## Finding the biaxial strain in the (0001) plane at which HfSnSe4 (P-3m1) attains a chosen volume per atom

The aim here is to find at which biaxial strain in the (0001) plane the volume per atom of HfSnSe4 (P-3m1) comes to 25.679 Å³, within 0.070 Å³. I answer this with r2SCAN+rVV10 calculations in VASP 6.6.1. Calculations can be carried out only at the following settings: -1, 0, +1 and +2 %.

I began at −1 % and obtained 25.481 Å³.
It is known that stretching a crystal usually gives it more volume. As my value so far was too low, I moved to +1 %, where the calculation gave 26.200 Å³.
A linear estimate from the last two runs places the target near −0.4 %. I therefore ran at 0 %, the closest setting available, and obtained 25.841 Å³.
No available setting reached the target. The neighbouring settings −1 % and 0 % gave results on either side of 25.679 Å³, but neither fell within the tolerance. The closer of the two was 0 %, with 25.841 Å³, and a linear interpolation between them places the target at about −0.5 %.

The table below lists all the runs described above in the order in which I carried them out.

```
strain (%)  volume per atom (Å³)
−1                        25.481
1                         26.200
0                         25.841
```